# Finding a chosen formation energy among crystals that contain carbon

The target is a formation energy of 0.95 eV/atom, within 0.04 eV/atom. There are 11 crystals that contain carbon to choose from. Candidates are calculated one by one, using PET-OMat-S+D3(BJ) in UPET. The table lists the mean atomic mass of each candidate. These values are already known.

```
candidate      structure  mean atomic mass (u)
GeC             P6_3/mmc                 42.32
VBiC2                R3m                 70.99
H4C8N                P-1                  8.78
PtH12C12N2Cl4        P-1                 16.81
TaGaC2            P6_3mc                 68.67
Si3SnC4            P-43m                 31.38
TiSiC2               R3m                 24.99
SiPbC2              P3m1                 64.83
H2C9S2I2N2           P-1                 26.83
Sr2P2CCl2           C2/m                 45.73
SiGeSn2C2N8           Pm                 33.87
```

Earlier results cover crystals that contain carbon. In them, the formation energy is mostly higher where the mean atomic mass is higher. This helps decide which candidate to try.

1. First comes H2C9S2I2N2. Its result is 0.12 eV/atom.
2. This lies below the target. A higher mean atomic mass should help. Sr2P2CCl2 is taken next, with a mean atomic mass of 45.73 u. The result is -1.28 eV/atom.
3. Against the rule of thumb, Sr2P2CCl2 moved the result away from the target. The mean atomic mass is not the only factor. The search continues. Since the result is too low, a candidate with a higher mean atomic mass was selected, namely VBiC2 (70.99 u), which gives 0.96 eV/atom.

The value lies within the tolerance. The crystal we wanted has been found.